Target: a density of states near the Fermi level of 1.06 states/eV per atom, within 0.04 states/eV per atom, among 11 films that contain titanium. Candidates are computed in turn with PBEsol in Quantum ESPRESSO.

Earlier calculations already provide the mean nearest-neighbour distances of the candidates, shown here:

```
candidate	crystal structure	film	mean nearest-neighbour distance (Å)
HfTi2N3(001)	Immm	9.2 Å	2.084
TiNi4W(100)	C2/m	3.9 Å	2.545
TiCd(100)	P4/nmm	7.2 Å	2.748
TiCoO3(0001)	R-3	18.4 Å	1.892
TiCoSi(010)	Pnma	5.5 Å	2.342
TiGa(101)	P4/mmm	9.1 Å	2.733
Ti3Si2C(100)	–	10 Å, C at the surface	2.228
TiCuMo2(010)	–	9 Å, Cu at the surface	2.544
Ti4CN3(010)	C2/m	4.5 Å	2.052
HfTiN2(010)	Pmmn	6.6 Å	2.109
Ti3CN2(001)	Immm	9.0 Å	2.053
```

Earlier results for films that contain titanium show that a larger mean nearest-neighbour distance mostly goes with a higher density of states near the Fermi level, which guides the choice.

First candidate: HfTiN2(010), with a density of states near the Fermi level of 0.34 states/eV per atom. To go up, the next choice is TiGa(101), whose mean nearest-neighbour distance of 2.733 Å is larger. It gives 1.06 states/eV per atom. With this result the search has found its crystal, after two runs.